# Picking a candidate from crystals of space group Imm2 that contain phosphorus with a given transverse speed of sound

Out of 12 crystals of space group Imm2 that contain phosphorus, the goal is one with a transverse speed of sound of 2.348 km/s, within 0.200 km/s. Candidates are calculated one after another with GFN1-xTB in tblite 0.8.0. Previous calculations have already provided the volume per atom of all candidates, as shown here:

```json
[
  {"candidate": "B3AsP2", "volume per atom (Å³)": 12.334},
  {"candidate": "B3PN2", "volume per atom (Å³)": 7.784},
  {"candidate": "AlGaInP3", "volume per atom (Å³)": 23.144},
  {"candidate": "Al3AsP2", "volume per atom (Å³)": 21.419},
  {"candidate": "In3AsP2", "volume per atom (Å³)": 27.017},
  {"candidate": "Al5As3P2", "volume per atom (Å³)": 21.481},
  {"candidate": "GaIn4AsP4", "volume per atom (Å³)": 25.758},
  {"candidate": "In5As2P3", "volume per atom (Å³)": 27.125},
  {"candidate": "Al5As2P3", "volume per atom (Å³)": 21.469},
  {"candidate": "Al3As2P", "volume per atom (Å³)": 21.505},
  {"candidate": "Ga3AsP2", "volume per atom (Å³)": 22.928},
  {"candidate": "In5AsP3N", "volume per atom (Å³)": 24.717}
]
```

A rule of thumb from earlier work on crystals of space group Imm2 that contain phosphorus: where the volume per atom is larger, the transverse speed of sound is mostly lower. This guides the choice here.

1. Starting with Al3As2P, the result is 3.074 km/s.
2. To bring the value down, the next candidate needs a larger volume per atom. That is AlGaInP3, with 23.144 Å³, which gives 3.040 km/s.
3. We are above the target, so I chose GaIn4AsP4, which has a larger volume per atom (25.758 Å³). The calculation gives 2.285 km/s.

So this crystal is the one, found after three runs.